## Screening crystals with the antifluorite structure for a target density

The goal was to identify which of 8 crystals with the antifluorite structure has a density of 7.3 g/cm³ to within 0.2 g/cm³. For this purpose, the density was calculated with SevenNet-0 in SevenNet 0.13.0, one candidate after another.

Each candidate's mean atomic mass was known beforehand and is given in the table below.

```
candidate	mean atomic mass (u)
In2Au	142
Ga2Au	112
Al2Au	84
Mg2Sb	57
K2Se	52
Al2Cu	39
Cu2Ge	67
Rb2O	62
```

Earlier results for crystals with the antifluorite structure show that those with a higher mean atomic mass mostly also have a higher density, and this trend guided the choice among the candidates.

The search started with In2Au, whose density comes out as 9.5 g/cm³. This is above the target, so we turned to a crystal with a lower mean atomic mass, namely Ga2Au (112 u), which gives 9.3 g/cm³. The value exceeds the target, and we therefore selected Cu2Ge, whose mean atomic mass of 67 u is lower. Its calculation gives 7.3 g/cm³. With agreement within the tolerance, this crystal is the one sought, found after three runs.